Calculations with MACE-MPA-0 in MACE 0.3.16 were used to determine at which biaxial strain in the (111) plane the mean nearest-neighbour distance of Rb (bcc) comes to 4.81 Å, within 0.01 Å. Runs are available at 0, +0.8, +1.6 and +2.4 % and at no other settings, which means the setting in question can only be one of these.

The initial run is made at +2.4 % and gives 4.72 Å.

With the first run placed at an extreme setting and its result too low, the remaining choices all lay on one side of it. The search therefore continued with +0.8 %, and the result there was 4.81 Å.

That is close enough to 4.81 Å to fall within the tolerance, and no further runs were needed.